For Sc2O3 (C2/m), the strain along [001] under uniaxial stress is sought at which the volume per atom comes to 11.96 Å³, within 0.01 Å³. Each run is a calculation with r2SCAN in VASP 6.6.1. The set of settings at which calculations were possible is limited to -3.6, -2.4, -1.2 and 0 %.

The starting point is -3.6 %, for which the calculation returns 11.88 Å³. The value obtained so far is too low. Since stretching a crystal usually gives it more volume, the next run uses -1.2 %, which gives 12.05 Å³. A straight line through the preceding two runs meets the target at approximately -2.5 %. Since -2.4 % is the nearest setting available, the calculation is made there, giving 11.97 Å³. With 11.97 Å³ at -2.4 %, the target of 11.96 Å³ is reached within the tolerance after three runs in total.